Calculations with PET-OMat-S in UPET 0.3.1 seek the shear strain between [001] and [010] at which the mean nearest-neighbour distance of Hf3Ti2NbN6 (Amm2) equals 2.197 Å, within 0.001 Å. Runs can be made at 0, +1.12, +2.25 and +3.38 % only.

At +2.25 %, the first result is 2.189 Å. This falls short of the target. A second run is needed to find the direction. At 0 %, the value is 2.197 Å. This is within the tolerance, and the search ended.